## Selecting a crystal by its elastic constant C13 from among crystals that contain aluminium

We search 11 crystals that contain aluminium for one whose elastic constant C13 equals 113 GPa within 4 GPa. Each candidate requires a calculation with PBE, carried out in CP2K.

The volume per atom of each candidate is known from earlier calculations and is listed in the following table.

<table>
<tr><th>candidate</th><th>structure</th><th>volume per atom (Å³)</th></tr>
<tr><td>TaAl6W</td><td>P4/mmm</td><td>15.62</td></tr>
<tr><td>Al2GaSbP2</td><td>P3m1</td><td>23.94</td></tr>
<tr><td>InAlSb2</td><td>R3m</td><td>33.51</td></tr>
<tr><td>YAlIn2N4</td><td>P3m1</td><td>15.41</td></tr>
<tr><td>YAl2InN4</td><td>P-42m</td><td>13.72</td></tr>
<tr><td>AlIn2AsP2</td><td>P3m1</td><td>25.60</td></tr>
<tr><td>AlB2P3</td><td>I-4m2</td><td>14.49</td></tr>
<tr><td>AlGa2AsP2</td><td>I-4m2</td><td>21.90</td></tr>
<tr><td>Al2NiRh</td><td>P4/mmm</td><td>12.90</td></tr>
<tr><td>Al2CuRh</td><td>P4/mmm</td><td>13.53</td></tr>
<tr><td>Al2Ru</td><td>I4/mmm</td><td>13.98</td></tr>
</table>

For crystals that contain aluminium, earlier results indicate that a larger volume per atom mostly goes with a lower elastic constant C13, and the choice of candidates is guided by this.

We begin with AlIn2AsP2, which gives 33 GPa. Too low. We move to a smaller volume per atom and take Al2CuRh, whose volume per atom is 13.53 Å³. The result is 130 GPa. According to a straight line through the last two points, the target lies at a volume per atom of about 15.65 Å³. The remaining candidate closest to this is TaAl6W (15.62 Å³), giving 115 GPa. This agrees with the target of 113 GPa within the tolerance, which identifies the crystal sought after three runs.